Which of the 14 crystals that contain silicon reaches a minimum direct gap of 4.68 eV, within 0.20 eV, follows from calculations with MS1 in VASP 6.6.1, run for one candidate at a time. Earlier calculations give the volume per atom of each candidate, as the following table lists.

```
candidate   structure  volume per atom (Å³)
CdSiAs2         I-42d                24.073
Si9Ge             I-4                20.437
Si3GeO8          Pmmm                 8.226
CdCu2SiTe4      I-42m                27.602
CdSiP2          I-42d                21.332
SiSn           P6_3mc                27.369
SiO2             Pa-3                 7.374
Li2CdSiTe4      I-42m                30.565
Si9C              I-4                17.720
Si3N4          P6_3/m                10.450
Si9Sn             I-4                21.389
SiGe            P-6m2                21.370
SiC            P6_3mc                10.401
SiS2            I-42d                23.010
```

In earlier results for crystals that contain silicon, the minimum direct gap is mostly smaller when the volume per atom is larger. The candidates are chosen with this in mind.

1. A calculation for SiGe, the first candidate, gives a minimum direct gap of 0.73 eV.
2. The value is too low, so SiO2, with a smaller volume per atom of 7.374 Å³, comes next and gives 5.12 eV.
3. The last two results, joined by a straight line, point to a volume per atom of about 8.777 Å³. Si3GeO8 (8.226 Å³) lies nearest and gives 4.69 eV.

The search ends here, after three runs, with this crystal as the answer.